Setting the lattice parameter c of Au2SiP2 (Cmcm) through the pressure

The question is at which pressure the lattice parameter c of Au2SiP2 (Cmcm) reaches 11.070 Å, within 0.005 Å. I answer it with r2SCAN calculations in the unnamed code. The available runs cover 0, 1.5, 3 and 4.5 GPa, with nothing in between.

The first result, at 4.5 GPa, is 11.002 Å. The value so far is too low. Since pressure usually shortens the lattice parameters, I move to 3 GPa, which gives 11.034 Å. A straight line through the last two results points to about 1.3 GPa. I run 1.5 GPa, the closest setting available, and it gives 11.068 Å. That is within the tolerance, and the search stops here.

I put all the runs described so far into the following table, in the order I made them.

```
pressure (GPa),c (Å)
4.5,11.002
3,11.034
1.5,11.068
```